# Crystals of 5 elements: screening for a given minimum direct gap

This page records a search among 11 crystals of 5 elements for a minimum direct gap of 0.56 eV (tolerance 0.10 eV). Calculations were done one by one with LDA in SIESTA. Structure relaxation was done earlier with PBEsol, and I kept those structures here.

The table below lists the mean atomic mass of each candidate, which was already known.

```
candidate,structure,mean atomic mass (u)
ZnBeGeSnP4,I-4,48.70
KLiTaNbS6,R3,51.23
BaSrTiSnO6,Pmmm,48.75
KLiTaNbSe6,R3,79.37
Na2SiSnCO7,P2_1/m,26.40
SrHfTiPbO6,Pmmm,61.72
Ca2MgBi2H4O10,P-1,36.13
Mg4Si2GeSnO12,P1,26.84
SrCaTaAlO6,F-43m,43.16
BaSrHfTiO6,P4/nmm,54.73
BaSrZn2S2O2,Amm2,56.48
```

In earlier results for crystals of 5 elements, the minimum direct gap is mostly smaller when the mean atomic mass is higher. This trend guides the choice.

I began with BaSrHfTiO6 and got 1.76 eV. Since the result is above the target, I picked KLiTaNbSe6, with a higher mean atomic mass of 79.37 u. Its result is 0.55 eV. That is close enough to 0.56 eV, so the search ends with this crystal.